The question is at which strain along [001] under uniaxial stress the uniaxial stress of Ga3Ni5 (Cmmm) reaches -1.51 GPa, within 0.30 GPa. I approached it with PET-OMAD-S calculations in UPET. Please keep in mind that only -2, -1, +1 and +2 % can be computed. Intermediate settings are not accessible.

At +1 %, the calculation gives 1.40 GPa.

At this point the result is too high. It is known that more stretching needs more tensile stress, so the search moves to -1 %. This gives -1.45 GPa.

This meets the target within the tolerance. The search is complete after two runs.